The search covers 14 crystals of space group Cm that contain nitrogen. Target: a band gap of 4.6 eV, within 0.2 eV. Each candidate is calculated in turn, with r2SCAN in VASP. Structure relaxation used a different method: PBEsol.

For every candidate, the mean atomic mass is already known:

| candidate | mean atomic mass (u) |
|---|---|
| Al7GaN8 | 23 |
| Ga2PN | 46 |
| Ga3InAsN3 | 55 |
| YAl2InN4 | 39 |
| Al3Ga3AsN5 | 36 |
| ScGaInN3 | 45 |
| Al4GaInN6 | 31 |
| Al3InN4 | 31 |
| HfWN2 | 98 |
| TaMoCN | 76 |
| Al2GaBN4 | 24 |
| Ga2BiN3 | 65 |
| TaNb2N3 | 68 |
| ZrHf5N6O3 | 74 |

Earlier results cover crystals of space group Cm that contain nitrogen. In these, the band gap is mostly smaller where the mean atomic mass is higher. The search uses this as a guide. The search starts with HfWN2. The result is 0.0 eV. This undershoots. The search turns to Al4GaInN6, whose mean atomic mass is lower at 31 u. The result is 2.9 eV. That is too low. The next candidate has a lower mean atomic mass: Al7GaN8, at 23 u. It gives 4.5 eV. The result matches 4.6 eV. This crystal is the answer.